To find the biaxial strain in the (110) plane at which the net spin moment per atom of Mn2Co2N (P4/mmm) comes to 1.31 μB (within 0.01 μB), I did a series of WC calculations with FLEUR. For the geometries, I used structures relaxed with PBEsol. Keep in mind that the calculations can only be done at -2, -1, 0, +1 and +2 %.

The run at +1 % came first, with 1.25 μB. It came out too low. To find out which way to go, I ran +2 % as well and got 1.31 μB. That was close enough, so the search ended after two runs.